This page records a search for the biaxial strain in the (11-20) plane that gives Al2FeCoAs2 (R-3m) a density of 5.734 g/cm³, within 0.010 g/cm³. All runs were made with MACE-MPA-0 in MACE 0.3.16. The runs are restricted to -2, -1, 0, +1 and +2 %.

At 0 %, a value of 5.855 g/cm³ is found in the first run. Because stretching a crystal usually lowers its density, a value that is too high indicates on which side the next setting should lie. The setting +2 % was taken and yielded 5.735 g/cm³. The target of 5.734 g/cm³ is reached within the tolerance. No further settings were tried.